This search looks for the share of Te replaced by S at which the bulk modulus of HgTe (zinc blende) equals 54 GPa, with a tolerance of 1 GPa. The calculations are done with PBEsol in the unnamed code. No setting other than 0, 25, 50, 75 and 100 % is available for a run.

Run one is made at 50 % and gives 49 GPa. This is too low, and one run does not show which direction to take. A second run at 25 % gives 45 GPa.

By a linear estimate from the two most recent runs, the target lies at about 81 %. At 75 %, the nearest available setting, the result is 54 GPa. The search ends here, after three runs. The result is within the tolerance.

Below, the same runs appear in tabular form, earliest first.

```
share replaced (%),bulk modulus (GPa)
50,49
25,45
75,54
```